## Tuning the lattice parameter a of SrSnO3 (cubic perovskite) by pressure

At which pressure does the lattice parameter a of SrSnO3 (cubic perovskite) reach 4.1096 Å, within 0.0040 Å? Calculations with PET-OMat-S in UPET 0.3.1 answer this. Values are available at 0, 2.5, 5 and 10 GPa. Other settings have no entries.

We start at 10 GPa. This gives 4.0296 Å. The current value is too low. The next setting is 2.5 GPa, because pressure usually shortens the lattice parameters. The result is 4.0893 Å. By a straight line through the last two points, the target lies at about -0.1 GPa. Nearest setting: 0 GPa. Result: 4.1122 Å. This matches the target of 4.1096 Å within the tolerance. The search stops after three runs.

Each run described above appears in the table below, in order.

```
pressure (GPa)   a (Å)
10              4.0296
2.5             4.0893
0               4.1122
```